The task is to identify which of 9 crystals of space group P2/m that contain oxygen has a minimum direct gap of 6.242 eV, within 0.100 eV. The minimum direct gap is calculated with PBE0@PBE in GPAW, one candidate at a time. All structures were first relaxed using PBE, and the present calculations were performed on these relaxed structures.

As a basis for the selection, the table lists the previously known mean atomic mass of each candidate.

\begin{tabular}{lr}
\hline
candidate & mean atomic mass (u) \\
\hline
GaInSnO5 & 47.9 \\
ZrSi2GeO8 & 29.0 \\
Y4PClO4 & 48.6 \\
AlGaSnO5 & 36.9 \\
Si3GeO8 & 23.7 \\
Mg7ZnO8 & 22.7 \\
Y4AsClO4 & 53.0 \\
HfCd4SnO8 & 62.5 \\
HfSi3O8 & 32.6 \\
\hline
\end{tabular}

Since earlier results for crystals of space group P2/m that contain oxygen show a smaller minimum direct gap mostly where the mean atomic mass is higher, the candidates are chosen with this in view.

For AlGaSnO5, the first candidate, the minimum direct gap comes out as 4.550 eV.

Since the result is too low, the search moves to a lower mean atomic mass. The candidate Mg7ZnO8, whose mean atomic mass is 22.7 u, gives 6.198 eV.

The search among the crystals is therefore complete, with this crystal meeting the target of 6.242 eV.